# Data for TiPt3Si3Ge (Pm): volume per atom against strain along [010] under uniaxial stress

Sought: the strain along [010] under uniaxial stress that gives TiPt3Si3Ge (Pm) a volume per atom of 16.08 Å³, within 0.01 Å³. All runs were made with PBE in VASP. No settings other than -2, -1, 0, +1 and +2 % were considered in the calculations.

At 0 %, the first run yields 15.97 Å³. The next run used +2 %, which gave 16.08 Å³. This setting was chosen on the side indicated by physics, since stretching a crystal usually gives it more volume and the preceding value was too low. The deviation from the target is within the tolerance. The search was therefore closed.